Calculations with PBEsol in VASP are used to find the pressure that brings the effective electron mass of HfSi2GeO8 (Imm2) to 0.52 mₑ within 0.01 mₑ. Calculations are available only at the following settings: 0, 5, 10 and 20 GPa.

At 0 GPa, the initial run gives 0.38 mₑ. The opening run was placed at the end of the range and returned a value below the target. This leaves candidate settings on one side only. The run at 10 GPa follows and yields 0.44 mₑ. Drawing a straight line through the two most recent results gives an estimate of about 23.3 GPa. At 20 GPa, the nearest setting available, the value is 0.52 mₑ. The result agrees with the target of 0.52 mₑ within the tolerance, so no further runs are needed.